Which of 12 crystals that contain indium has an effective electron mass of 0.438 mₑ, to within 0.030 mₑ? To answer this, the effective electron mass is calculated for individual candidates in turn, using rev-vdW-DF2 in VASP 6.6.1. Values of the band gap from earlier calculations are available for all candidates and are tabulated below.

```
candidate	band gap (eV)
In4TeSeS2 (Cm)	0.4
ScInAsCl (R3m)	1.3
In5BiSe9 (Cm)	0.6
InB2N3 (P6_3/mcm)	2.3
Ga7InSe7S (P3m1)	0.6
In6TeSe2S3 (Cm)	0.3
GaInS2 (R3m)	0.8
In2TeSe (C2/m)	0.4
Al3InB2N6 (Cm)	1.0
NbInF8 (Amm2)	3.7
Mg2In2Te2Se3 (P-3m1)	1.1
Mg2In2Te2S3 (P-3m1)	1.0
```

Among crystals that contain indium, a larger band gap has in earlier results mostly gone with a larger effective electron mass. The choice of candidates is guided accordingly.

Starting with GaInS2, the calculation yields an effective electron mass of 0.150 mₑ. The result lies below the target, so ScInAsCl is taken next because of its larger band gap of 1.3 eV. It gives 1.168 mₑ. The result lies above the target, so Al3InB2N6 is taken next because of its smaller band gap of 1.0 eV. It gives 0.447 mₑ. The crystal sought has thus been found after three runs.